To find the biaxial strain in the (0001) plane at which SrCd2As2 (P-3m1) has a volume per atom of 25.4 Å³ (within 0.1 Å³), I ran PET-MAD-S 1.6 calculations in UPET 0.3.1. Only -2.4, -1.2, 0, +1.2 and +2.4 % are available as settings for the runs.

The first run, at 0 %, gives 25.8 Å³. So far the value is too high. The next setting follows from the fact that stretching a crystal usually gives it more volume, which points to -1.2 %. Its result is 25.4 Å³. That is within the tolerance, so the search stops here.